**Determination of the thickness of a film with (10-10) faces at which InP (wurtzite) attains a specified electron affinity**

The thickness of a film with (10-10) faces at which the electron affinity of InP (wurtzite) reaches 3.750 eV, within 0.030 eV, is sought. It is determined by calculations with PBE in SIESTA 5.4.2. Structural relaxation was carried out in advance with LDA. Runs are limited to the following settings: 3.6, 7.1, 10.7 and 14.2 Å.

The search is begun at 7.1 Å, where 3.665 eV is found.

This is too low. Since one run does not show which direction to take, a second run is made at 3.6 Å, giving 3.102 eV.

Since the last step increased the distance to the target, the search is turned to 14.2 Å, where 3.826 eV is obtained.

As the target is enclosed by the runs at 7.1 Å and 14.2 Å, the intermediate setting 10.7 Å is chosen. It gives 3.745 eV.

The result agrees with the target, 3.750 eV, to within the tolerance. The search is therefore stopped.